Using PBEsol in VASP 6.6.1, we search for the thickness of a film with (100) faces that gives RhO2 (rutile) a surface energy of 1.810 J/m², within a tolerance of 0.006 J/m². Only the settings 4.5, 6.7, 8.9 and 11.2 Å can actually be computed here.

We start at 4.5 Å and get 1.705 J/m².

We started at the edge of the range and landed too low. From here the search can only go one way, so we try 8.9 Å. This gives 1.807 J/m².

This is within the tolerance, and no further runs are needed.